## Finding the pressure that gives GaInP2 (P3m1) a chosen volume per atom

We want the volume per atom of GaInP2 (P3m1) to come to 22.857 Å³, give or take 0.020 Å³, by changing the pressure. Each run is a calculation with PET-OMat-S+D3(BJ) in UPET 0.3.1. Only the following settings are available for runs: 0, 0.5, 1 and 1.5 GPa.

At 1.5 GPa, the starting point, the result is 22.397 Å³.

Here pressure lowers the volume per atom. With the value so far too low, that places the next run at 0.5 GPa, and the result there is 22.695 Å³.

The linear estimate from the last two runs is about −0.04 GPa. The nearest setting we can use is 0 GPa, and it yields 22.853 Å³.

This result is close enough to the target of 22.857 Å³, and we stop here after three runs.